Finding a crystal with a given maximum atomic spin moment among films with (110) faces that contain nickel

In this example we search among 15 films with (110) faces that contain nickel. The goal is a maximum atomic spin moment of 2.98 μB, within 0.10 μB. We run PBEsol calculations in Quantum ESPRESSO, one candidate after another. Before we start, let us look at what is known. Earlier calculations provide the density of states near the Fermi level of each candidate. The table lists them.

| candidate | crystal structure | film | DOS within 0.2 eV of the Fermi level (states/eV per atom) |
|---|---|---|---|
| CoNiPd2(110) | Pmmm | 4.3 Å | 1.5 |
| MnFeNiPd(110) | P4mm | 5.7 Å | 0.8 |
| Fe3Co2Ni(110) | P4/mmm | 8.0 Å | 0.7 |
| FeNi(110) | P4/mmm | 8.8 Å | 0.9 |
| FeNiB(110) | Fmmm | 3.6 Å | 0.9 |
| CoNi(110) | P4/mmm | 10.3 Å | 1.2 |
| MnNi2Ge(110) | Heusler | 8.1 Å | 0.6 |
| FeCoNi2B2(110) | Fmm2 | 7.2 Å | 0.9 |
| AlFeCoNi(110) | P4mm | 4.1 Å | 0.7 |
| MnCoNiPd(110) | Pmm2 | 8.5 Å | 0.9 |
| Co2NiPd(110) | Pmmm | 6.2 Å | 1.2 |
| Ni4PdPt(110) | – | 8 Å, Pd at the surface | 1.7 |
| NiCu(110) | C2/m | 4.7 Å | 1.4 |
| Fe2Ni(110) | Cmme | 4.6 Å | 1.2 |
| FeCo2NiB2(110) | Fmm2 | 7.2 Å | 0.9 |

For films with (110) faces that contain nickel, a higher density of states near the Fermi level mostly goes with a smaller maximum atomic spin moment. Earlier results show this. It helps us pick the next candidate.

First we calculate CoNiPd2(110). The result is 2.08 μB.

The target is higher than this. We move to a crystal with a lower density of states near the Fermi level. That is CoNi(110), at 1.2 states/eV per atom. The result is 1.94 μB.

The result for CoNi(110) moved away from the target. This goes against the rule of thumb. So the density of states near the Fermi level is not all that counts. We continue the search. With the value below the target, FeNi(110) is chosen for its lower density of states near the Fermi level of 0.9 states/eV per atom. Its result is 2.92 μB.

The target is reached with FeNi(110). Its calculated value is 2.92 μB. We used three runs in total.